# In4Te2SeS (Cm): matching a target mean nearest-neighbour distance through the share of In replaced by Ga

For In4Te2SeS (Cm), we looked for the share of In replaced by Ga at which the mean nearest-neighbour distance was 2.703 Å, give or take 0.010 Å. We ran r2SCAN+D3(BJ) in VASP at one setting after another. We could only run calculations at 0, 25, 50, 75 and 100 %, so we limited the search to these settings.

At 100 %, the first calculation gave 2.472 Å. We had started at one end of the range, and the result there was already too low. Because no setting lay further out on that side, the search could only continue in the other direction. The next run used 50 % and returned 2.533 Å. Still short of the target, we kept going in the same direction to 0 %. The result was 2.699 Å. The value lay within the tolerance, and the search was complete after three runs.